# Locating the biaxial strain in the (111) plane that gives ZnS (zinc blende) a chosen minimum direct gap

Calculations with PBEsol, run in Quantum ESPRESSO, are used to find the biaxial strain in the (111) plane at which ZnS (zinc blende) has a minimum direct gap of 2.03 eV to within 0.01 eV. No settings other than -0.5, 0, +0.5 and +1 % are available for calculation.

The search starts at 0 %, which gives 2.09 eV. Too high, but a single run cannot show which way to go. A second run at +0.5 % gives 2.03 eV. That is close enough to 2.03 eV, and the search finishes here.